We want to find, among 10 crystals of space group Cm that contain phosphorus, a crystal with a band gap of 0.724 eV, allowing 0.060 eV either way. The band gap is calculated one candidate after another with TPSS in VASP 6.6.1. We start from structures that had already been relaxed with PBE. Before any calculation, the mean atomic mass of all candidates is known. It is listed below.

| candidate | mean atomic mass (u) |
|---|---|
| AlIn4AsP4 | 69 |
| AlIn4BiP4 | 82 |
| AlB5P6 | 22 |
| AlGa2InP4 | 51 |
| GaIn2Sb2P | 96 |
| Nb3AsP2 | 69 |
| Al5GaAs4P2 | 47 |
| AlIn4AuAs5P | 91 |
| AlIn5P6 | 66 |
| AlIn4SbP4 | 73 |

For crystals of space group Cm that contain phosphorus, earlier results indicate that mean atomic mass and band gap mostly run against each other. A higher mean atomic mass tends to mean a smaller value of band gap, and we let this steer the search.

For Al5GaAs4P2, our first candidate, the result is 1.484 eV. Since the result is too high, we choose AlIn4SbP4, whose mean atomic mass of 73 u is higher. The calculation gives 0.153 eV. A linear estimate from the last two points places the target at a mean atomic mass of roughly 62 u. We therefore take AlIn5P6 (66 u), the nearest of those left, and obtain 0.971 eV. This is too high, so we turn to a crystal with a higher mean atomic mass: AlIn4AsP4, whose mean atomic mass is 69 u. It gives 0.722 eV. This crystal is therefore the one we were looking for.